The aim is to find the strain along [010] under uniaxial stress that brings the density of HfTi3O8 (Immm) to 5.63 g/cm³, within a tolerance of 0.01 g/cm³. The calculations are carried out with MACE-MPA-0+D3(BJ) in MACE 0.3.16. Calculations could be carried out only at the following settings: -1, 0, +1 and +2 %.

The first run, at -1 %, gave 5.71 g/cm³. Since the value so far is too high and stretching a crystal usually lowers its density, the search continued with 0 %. This run gave 5.66 g/cm³. According to a linear estimate based on the last two runs, the target lies at about +0.6 %. The nearest possible setting is +1 %, and it gave 5.62 g/cm³. The result agrees with the target of 5.63 g/cm³ within the tolerance, so no further runs are needed. The search took three runs.